At which thickness of a film with (100) faces does the density of states near the Fermi level of AlFe2B2 (Cmmm) come to 0.805 states/eV per atom, within 0.010 states/eV per atom? This was determined from PBEsol calculations in VASP. Calculations can be carried out at 4.3, 5.8, 7.2 and 8.7 Å only.

At 4.3 Å, a value of 0.920 states/eV per atom is obtained.

5.8 Å was taken next, giving 0.809 states/eV per atom. This follows because the first run, made at an extreme setting, was too high, so only settings on one side were left. This falls within the tolerance, so the search is complete after two runs.